We determine the pressure at which Al2Ga6Te3Se3S2 (Pm) has a change in volume per atom of -11.7 %. The tolerance is 0.4 %. Calculations use r2SCAN+D3(BJ) as implemented in VASP 6.6.1. Calculations are available only at 1.5, 3, 4.5 and 6 GPa.

At 4.5 GPa, the first calculation yields -10.4 %. The result lies above the target. A second run at 1.5 GPa is needed to find the direction. It yields -4.6 %.

The last step went the wrong way. We move to the other side, to 6 GPa. It gives -12.5 %. Between 4.5 GPa and 6 GPa, two neighbouring settings, the result passes the target of -11.7 %. Both results lie outside the tolerance. With -12.5 %, 6 GPa is the closer of the two. The target would be reached at roughly 5.4 GPa on a straight line.